In this example we wanted to know at which biaxial strain in the (001) plane the density of Ge3Sn (P2_1/m) reached 5.33 g/cm³, within 0.01 g/cm³. We answered this with PBEsol calculations in GPAW 26.7.0. We restricted ourselves to -0.8, 0, +0.8 and +1.6 %, because no calculations could be carried out at any other setting.

At 0 %, the first calculation gave 5.45 g/cm³.

We were too high at this stage. Since stretching a crystal usually lowers its density, we moved to +0.8 %, on the side that should correct this. That run gave 5.39 g/cm³.

A linear estimate from the last two runs put the target near +1.60 %. We used +1.6 %, the closest setting we could take, and obtained 5.33 g/cm³.

This met the target of 5.33 g/cm³ within the tolerance, so we stopped.